The question is at which isotropic strain the energy above the undeformed crystal of ZnS (wurtzite) reaches 5 meV/atom, within 2 meV/atom. Calculations with PBE in the unnamed code are used to answer it. No settings other than -3, -2.4, -1.8, -1.2 and -0.6 % can be run.

The first setting tried is -2.4 %. It gives 25 meV/atom. So far the value is too high. The relevant fact is that the energy rises as the crystal is deformed further. Accordingly, -1.8 % is tried next. Its result is 14 meV/atom. The right direction is now known, but more is needed. The next run at -1.2 % gives 6 meV/atom. The target of 5 meV/atom is thus met within the tolerance. The search ends after three runs.